## Choice of pressure to reach a specified minimum direct gap for LiYS2O8 (Amm2)

Using GPAW with PBE0@PBE, a series of runs is made to locate the pressure at which the minimum direct gap of LiYS2O8 (Amm2) matches 8.373 eV to within 0.020 eV. The geometries used here are not relaxed with the same method as the properties. They come from an earlier relaxation with LDA. The set of permitted settings is limited to 0, 5, 10 and 15 GPa, and any run must use one of these.

Run one is made at 0 GPa and gives 8.181 eV. The first run was made at one end of the range of settings, and its value came out too low. Only settings on one side of it therefore remain, so 10 GPa was run next, giving 8.493 eV. A straight line through the last two runs reaches the target at about 6.2 GPa. The nearest available setting is 5 GPa, which gives 8.366 eV. This is within tolerance of the target, so the search ends here.